This workflow searches 10 crystals of three elements for one whose minimum direct gap equals 0.571 eV to within 0.100 eV, calculating candidates one after another with evGW0@PBEsol in VASP. Before these calculations, the crystal structures had been relaxed with a different method, HSE06. The following table lists the known mean atomic mass of each candidate.

| candidate | structure | mean atomic mass (u) |
|---|---|---|
| AlAgO2 | P6_3/mmc | 42 |
| InAgO2 | P6_3/mmc | 64 |
| NbAlO4 | C2/m | 31 |
| ScAgO2 | P6_3/mmc | 46 |
| Ga2B3N5 | Cm | 24 |
| CdSiP2 | I-42d | 51 |
| GaCuS2 | I-42d | 49 |
| GaAlAs2 | P3m1 | 62 |
| Ge2Bi2Te5 | Cm | 133 |
| W3MoO12 | I4mm | 52 |

Earlier results for crystals of three elements indicate that a higher mean atomic mass mostly goes with a smaller minimum direct gap, and the workflow uses this to choose among the candidates.

The search starts with Ga2B3N5, and the calculation gives 5.113 eV.

With the last result too high, InAgO2 is chosen next for its higher mean atomic mass of 64 u. Its calculation gives 2.375 eV.

Since the result lies above the target, a crystal with a higher mean atomic mass is taken next: Ge2Bi2Te5, at 133 u, which gives 0.632 eV.

This crystal satisfies the target within the tolerance, which ends the search after three runs.